## Screening crystals that contain copper for a target transverse speed of sound

The search covers 10 crystals that contain copper. For each candidate, Quantum ESPRESSO calculates the transverse speed of sound with PBE. The target is 2.422 km/s, with a tolerance of 0.040 km/s. Earlier calculations give the volume per atom for every candidate. They are listed below.

\begin{tabular}{lrr}
\hline
candidate & structure & volume per atom (Å³) \\
\hline
YScCu2 & Heusler & 19.2 \\
CuPd3 & Cu3Au type & 14.6 \\
Al2CuRh & P4/mmm & 13.5 \\
ScAlCu2O4 & P-3m1 & 11.6 \\
Li3Cu & Cu3Au type & 15.1 \\
Al2CuAu & P2/m & 15.5 \\
ScGaCu2O4 & P-3m1 & 12.2 \\
YCu & CsCl type & 21.0 \\
TaCuO3 & R-3c & 11.3 \\
Al2CuPt & P2/m & 14.4 \\
\hline
\end{tabular}

The choice of candidates is guided by earlier results for crystals that contain copper. In these, the transverse speed of sound is mostly lower when the volume per atom is larger.

The search begins with Li3Cu, which gives a transverse speed of sound of 2.292 km/s. The target is higher than this result. The next choice is Al2CuPt, whose volume per atom is smaller, at 14.4 Å³. It gives 2.446 km/s. This crystal meets the tolerance. The search among candidates is complete.